Among 12 sheets that contain cadmium, we look for an ionisation energy of 6.851 eV, to within 0.100 eV, running PBE+D3(BJ) in VASP for one candidate after another. Each candidate's band gap, known from earlier calculations, is shown in the table.

```
candidate          form  band gap (eV)
MgCdCl4        3 layers            4.0
TiCdCl6        2 layers            2.0
Sc2CdSe4   single layer            1.3
ZnCd3Se4       3 layers            1.2
CaCdH4O4       2 layers            2.8
CdGeBr6        2 layers            1.4
ZnCd3Cl8   single layer            4.0
Cd2HgCl6       2 layers            2.7
ZnCdBr4        2 layers            3.1
CdI2O6     single layer            3.5
CdCl2          5 layers            3.5
HfCdCl6    single layer            3.7
```

The choice is guided by earlier results for sheets that contain cadmium: where the band gap is larger, the ionisation energy is mostly higher too.

For ZnCd3Se4, the first candidate, the ionisation energy is 5.800 eV. Below target, so the search moves to a larger band gap: TiCdCl6 at 2.0 eV gives 7.768 eV. Linear estimate: a band gap near 1.6 eV. The closest remaining candidate is CdGeBr6 at 1.4 eV, which yields 6.913 eV. This is the crystal that was looked for. It meets 6.851 eV, and the search needed three runs.